Here we search among 8 crystals that contain antimony for a crystal with a density of states at the Fermi level of 0.10 states/eV per atom, give or take 0.01 states/eV per atom. Each candidate is calculated separately with r2SCAN+rVV10 in the unnamed code.

To guide the search, we use the mean atomic mass, which is already known for every candidate and is listed in the following table.

| candidate | structure | mean atomic mass (u) |
|---|---|---|
| LiAuSb | P4/nmm | 109 |
| Sn2Sb2O5 | P-3m1 | 62 |
| AlGaSbN | P3m1 | 58 |
| GaAuSb | P4/nmm | 129 |
| AuPdSb | P4/nmm | 142 |
| MnAuSb | P4/nmm | 125 |
| CdAuSb | P4/nmm | 144 |
| Ge2Sb2O5 | P-3m1 | 52 |

A helpful pattern comes from earlier results for crystals that contain antimony: when the mean atomic mass is higher, the density of states at the Fermi level is mostly higher too. We use this to decide where to look. For AlGaSbN, the first candidate, the result is 0.33 states/eV per atom. The result is too high. Following our rule, we turn to Ge2Sb2O5, which has a lower mean atomic mass of 52 u, and obtain 0.11 states/eV per atom. So this is the crystal we were looking for, with a result close enough to 0.10 states/eV per atom. The search took two runs.